Among 14 crystals of space group I4mm, one with a Fermi velocity of 10.213 ×10⁵ m/s is sought. The tolerance is 0.300 ×10⁵ m/s. Calculations run one by one with GPAW and PBEsol.

The mean nearest-neighbour distance of every candidate is known from earlier calculations. It is listed below.

\begin{tabular}{lr}
\hline
candidate & mean nearest-neighbour distance (Å) \\
\hline
CrAlMo & 2.55 \\
FeCoNi & 2.46 \\
InCuSn & 2.82 \\
NiMoGe & 2.49 \\
TaWMo & 2.73 \\
AlCoAg & 2.49 \\
VSiGe & 2.58 \\
AlFeMo & 2.49 \\
PtMoSi & 2.55 \\
InAuSi & 2.81 \\
GaAuSn & 2.86 \\
InAgSi & 2.84 \\
NiCuRu & 2.51 \\
TiAlCu & 2.59 \\
\hline
\end{tabular}

Earlier results for crystals of space group I4mm show a trend. Those with a larger mean nearest-neighbour distance mostly have a higher Fermi velocity. This guides the choice of candidate. For VSiGe, the first candidate, the Fermi velocity is 4.863 ×10⁵ m/s. The result falls short. Next comes InAuSi, with a larger mean nearest-neighbour distance of 2.81 Å. The calculation gives 10.366 ×10⁵ m/s. This result meets the target of 10.213 ×10⁵ m/s. The search ends with this crystal.